# Finding the biaxial strain in the (11-20) plane that gives K3I2Cl (P-3m1) a wanted band gap

At what biaxial strain in the (11-20) plane does K3I2Cl (P-3m1) have a band gap of 4.07 eV, to within 0.01 eV? I find out with calculations in VASP 6.6.1, using LAK. The structures used here had been relaxed beforehand with r2SCAN, not with the method of the calculations themselves. For this question I am restricted to runs at -2.4, -1.2, 0, +1.2 and +2.4 %.

At 0 % the result is 4.26 eV. That is too high, and one run does not show which way to go, so I make a second run at +2.4 %. It gives 4.07 eV. With this value inside the tolerance, the search is complete after two runs.